A target density of states near the Fermi level among crystals that contain indium

Our search covers 14 crystals that contain indium. The target is a density of states near the Fermi level of 0.334 states/eV per atom with a tolerance of 0.020 states/eV per atom. Each step is one calculation with LDA in CP2K.

For every candidate, the mean nearest-neighbour distance is already known from earlier calculations. Here they are.

```json
[
  {"candidate": "GaInP2", "structure": "R-3m", "mean nearest-neighbour distance (Å)": 2.5864},
  {"candidate": "In2PN", "structure": "P3m1", "mean nearest-neighbour distance (Å)": 2.2546},
  {"candidate": "AlIn3Sb4", "structure": "Pmmm", "mean nearest-neighbour distance (Å)": 3.0288},
  {"candidate": "In2Cu", "structure": "antifluorite", "mean nearest-neighbour distance (Å)": 2.6873},
  {"candidate": "In4Te3S3", "structure": "C2/m", "mean nearest-neighbour distance (Å)": 2.6591},
  {"candidate": "InGe", "structure": "zinc blende", "mean nearest-neighbour distance (Å)": 2.6211},
  {"candidate": "In4PClO4", "structure": "C2/m", "mean nearest-neighbour distance (Å)": 2.2306},
  {"candidate": "Ga4InSbN4", "structure": "R3m", "mean nearest-neighbour distance (Å)": 2.0326},
  {"candidate": "AlIn3P4", "structure": "I-43m", "mean nearest-neighbour distance (Å)": 2.5173},
  {"candidate": "InSn", "structure": "P3m1", "mean nearest-neighbour distance (Å)": 3.2434},
  {"candidate": "InSe", "structure": "rock salt", "mean nearest-neighbour distance (Å)": 2.8814},
  {"candidate": "InSb", "structure": "I-4m2", "mean nearest-neighbour distance (Å)": 2.9897},
  {"candidate": "Ga2InBi2P", "structure": "I-4m2", "mean nearest-neighbour distance (Å)": 2.5921},
  {"candidate": "In3BN4", "structure": "P-43m", "mean nearest-neighbour distance (Å)": 1.8198}
]
```

In earlier results for crystals that contain indium, crystals with a larger mean nearest-neighbour distance mostly show a higher density of states near the Fermi level. The choice of candidate follows this trend.

1. We start the search with AlIn3Sb4 and obtain 0.459 states/eV per atom.
2. The value is above the target. We therefore choose In2Cu, which has a smaller mean nearest-neighbour distance of 2.6873 Å, and obtain 0.326 states/eV per atom.

This crystal meets the target of 0.334 states/eV per atom. The search took two runs.